The strain along [001] under uniaxial stress is varied for Cd5TeSe2S2 (I-4m2). The aim is a minimum direct gap of 0.46 eV, with a tolerance of 0.01 eV. VASP computes each run with optB88-vdW. All structures had been relaxed with PBEsol before this step. The available settings are -4.5, -3, -1.5 and 0 %. No others can be used.

At 0 %, the first run yields 0.41 eV. An extreme setting was tried first. The value there is too low. Only one direction is left open. Setting −1.5 % is run next. It yields 0.46 eV. The target of 0.46 eV is met within the tolerance. The search stops here.